# Finding the pressure that brings FeC5O5 (C2/c) to a chosen minimum direct gap

This search asks which pressure gives FeC5O5 (C2/c) a minimum direct gap of 4.765 eV, to within 0.010 eV. Each step is an HSE06+D3 calculation in VASP. Only the settings 0, 2, 4 and 6 GPa are available for calculation.

Starting at 0 GPa, we get 4.937 eV. The search starts at an extreme setting, and the value there is too high. That leaves only one direction to go. Setting 4 GPa comes next and yields 4.764 eV. The value falls inside the tolerance around the target, which ends the search after two runs. An interpolation between the runs places exactly 4.765 eV near 3.98 GPa.